### Adjusting biaxial strain in the (001) plane to bring Ba2TiSnO6 (P4mm) to a target band gap

I want the biaxial strain in the (001) plane at which Ba2TiSnO6 (P4mm) has a band gap of 3.799 eV, to within 0.010 eV. The runs are HSEsol calculations in VASP. Before these calculations I had relaxed all crystal structures with PBE. The settings available to me are -1, -0.5, 0, +0.5 and +1 %, and no others.

Run 1, at 0 %, gives 3.665 eV. Too low. With a single run I cannot tell the direction, so I make a second run at +1 %, which gives 3.527 eV. Drawing a straight line through the last two results, I expect the target near -0.97 %. I run the closest setting, -1 %, and get 3.805 eV. This is close enough to 3.799 eV, and the search ends.